At which pressure does the lattice parameter a of Al2Ga (I4/mmm) come to 2.8413 Å, to within 0.0040 Å? This question is addressed through MS2 calculations carried out in GPAW. Only the settings 0, 2.5, 5 and 7.5 GPa are open to calculation in the present work.

The initial run was made at 0 GPa and produced 2.8917 Å.

It is established that pressure usually shortens the lattice parameters. Given that the value so far is too high, the next setting to examine is 5 GPa, and its result is 2.8410 Å.

This value agrees with the target of 2.8413 Å within the tolerance, and the search ends here.